One candidate at a time, PET-OMAD-S calculations in UPET 0.3.1 give the isotopically pure lattice thermal conductivity at 300 K of 11 crystals that contain yttrium, until one reaches 7.29 W/(m K) within 0.30 W/(m K). The table lists the Debye temperature of the candidates, taken from earlier calculations.

| candidate | elastic Debye temperature (K) |
|---|---|
| YScIn2N4 (P2/m) | 522.51 |
| YNiSb (half-Heusler) | 341.25 |
| YTaO4 (C2/c) | 458.00 |
| YScAl2N4 (R-3m) | 768.31 |
| Y2Sc2InN5 (C2/m) | 614.80 |
| YScAl2N4 (P2/m) | 743.77 |
| YSc2InN4 (R-3m) | 627.08 |
| YTlSe2 (R-3m) | 203.02 |
| CsYSe2 (R-3m) | 226.16 |
| YSc2In2N5 (R-3m) | 592.19 |
| YSc3InN5 (R3m) | 671.40 |

Among crystals that contain yttrium, a higher Debye temperature has mostly gone with a higher isotopically pure lattice thermal conductivity at 300 K in earlier results. The search uses this as a guide.

1. The first candidate is CsYSe2, with an isotopically pure lattice thermal conductivity at 300 K of 2.59 W/(m K).
2. Since the value falls short of the target, YSc2In2N5 follows, with a higher Debye temperature (592.19 K) and a result of 7.56 W/(m K).

The result is within tolerance, and the search ends with this crystal after two runs.